# Finding the biaxial strain in the (001) plane at which ZrN (rock salt) reaches a target volume per atom

The task is to tune the biaxial strain in the (001) plane for ZrN (rock salt) until its volume per atom is 12.128 Å³, give or take 0.020 Å³. Each run is a PBE calculation in VASP. The available settings are -0.75, 0, +0.75 and +1.5 %. No other values can be run.

The first run is at -0.75 %. It gives 11.997 Å³. So far the value is too low. Physics helps here: stretching a crystal usually gives it more volume. The next run therefore uses 0 % and gives 12.139 Å³. This is within the tolerance. The search ends after two runs. To hit 12.128 Å³ exactly, the setting would be about -0.058 %. This is an interpolation between the runs.